# Screening of crystals that contain aluminium for a wanted bulk modulus

Which of 15 crystals that contain aluminium has a bulk modulus of 56.5 GPa, within 6.0 GPa, is determined with PBEsol in VASP, the bulk modulus being calculated for one candidate at a time. Values of the volume per atom, obtained in earlier calculations, are given for each candidate in the following table.

| candidate | volume per atom (Å³) |
|---|---|
| AlRu (CsCl type) | 13.18 |
| Al2BiAs (P-4m2) | 27.10 |
| AlGa2P2N (P3m1) | 17.22 |
| Al6SbAs5 (P31m) | 23.88 |
| Al3AsS3 (R3m) | 19.00 |
| Al5As4P (Imm2) | 22.40 |
| AlGaIn2O6 (R-3) | 10.53 |
| LuTa2AlO8 (Immm) | 11.54 |
| Al5Pd (I4/mcm) | 16.72 |
| YScAlInO6 (R3) | 11.38 |
| AlCo (P2_13) | 11.74 |
| AlN (P6_3/mmc) | 9.77 |
| ZrAlNi2 (Heusler) | 13.89 |
| YScAlN3 (P3m1) | 11.25 |
| Al2B2P3N (Fmm2) | 13.40 |

For crystals that contain aluminium, a larger volume per atom has mostly been found together with a lower bulk modulus. The next candidate is chosen on this basis.

As the first candidate, LuTa2AlO8 is calculated, and its bulk modulus comes out as 198.7 GPa.

As the value is too high, Al6SbAs5 is calculated next, its volume per atom being larger at 23.88 Å³. The result is 68.6 GPa.

Linear estimation from the last two results gives a volume per atom of about 25.03 Å³. The nearest remaining candidate, Al2BiAs (27.10 Å³), is calculated and gives 55.6 GPa.

This crystal matches the target of 56.5 GPa, and the search is stopped.